### Adjustment of biaxial strain in the (0001) plane to reach a prescribed mean nearest-neighbour distance for ZrWMo2N4 (P-3m1)

Sought is the biaxial strain in the (0001) plane at which ZrWMo2N4 (P-3m1) has a mean nearest-neighbour distance of 2.1769 Å, within 0.0020 Å. Calculations with PBE in VASP 6.6.1 are used. Calculations can be carried out only at -2.4, -1.2, 0, +1.2 and +2.4 %.

The calculation at 0 % yields 2.1882 Å.

It is known that stretching a crystal usually moves its atoms apart. With the current value too high, -2.4 % was therefore chosen next, and 2.1689 Å was obtained.

The linear estimate based on the last two runs is -1.4 %. Taking the nearest available setting, -1.2 %, yields 2.1781 Å.

With this, 2.1769 Å is matched within the tolerance after three runs, and the search is closed.